This search looks for the pressure that brings the mean nearest-neighbour distance of Zr3C2 (P6_3/mmc) to 2.2515 Å, with a tolerance of 0.0010 Å, using PBEsol calculations run in VASP 6.6.1. The calculations are restricted to the following settings: 0, 2, 4 and 8 GPa.

A first calculation at 8 GPa gives a value of 2.2342 Å.

With the value too low, the choice of the next setting follows from the fact that pressure usually brings the atoms closer together. Accordingly, 2 GPa is tried next, and it yields 2.2515 Å. The result is close enough to the target of 2.2515 Å, and the search stops after two runs.